This section follows a search for the share of Sn replaced by Si that gives ZnSnP2 (I-42d) a lattice parameter a of 7.7954 Å, within 0.0200 Å, the lattice parameter a being calculated with PET-OMAD-S in UPET 0.3.1. It should be kept in mind that the available settings are restricted to 0, 25, 50, 75 and 100 %, and no calculation can be performed between or beyond them.

A first calculation at 25 % yields 7.8499 Å. The value so far lies above the target, but one run alone does not reveal the direction in which to move, so a second is made at 0 %, giving 7.9484 Å. A linear estimate from the last two results places the target at about 39 %, so the next run is made at 50 %, the closest setting available, and gives 7.7554 Å. The search therefore stops here. The target value 7.7954 Å lies between the results for the adjacent settings 25 % and 50 %, but both miss it by more than the tolerance allows. The better of the two is 50 %, with 7.7554 Å, while a straight line through both results meets the target at approximately 39 %.

Taken together, the runs form the sequence set out in the following table.

```
share replaced (%)   a (Å)
25                  7.8499
0                   7.9484
50                  7.7554
```